Search among 11 crystals of space group Cm for a band gap of 0.415 eV, tolerance 0.100 eV. Each candidate run separately with PBEsol in VASP.

Candidates and their mean atomic mass, known in advance:

| candidate | mean atomic mass (u) |
|---|---|
| Ge4Te3S5 | 69.47 |
| LaP3O8 | 29.99 |
| CdNiTe2 | 106.58 |
| Zn3HgS4 | 65.62 |
| Ta3W3C5 | 104.95 |
| CrNi10W | 68.56 |
| Zn4Cd3SnO8 | 52.84 |
| LiTiV2O6 | 25.27 |
| InB2AsN2 | 39.90 |
| Sc4In2O9 | 36.90 |
| CdSn5O6 | 66.83 |

We pick using a trend seen before in crystals of space group Cm. Those with a higher mean atomic mass mostly have a smaller band gap. The trend is not assumed beyond crystals of space group Cm.

Began with Zn3HgS4, which gives 1.131 eV. Over target, so higher mean atomic mass next. Candidate Ge4Te3S5, mean atomic mass 69.47 u. Result: 0.000 eV. Too low a result points to a lower mean atomic mass, and CdSn5O6, at 66.83 u, is calculated next, yielding 0.424 eV. This is the one. We stop here.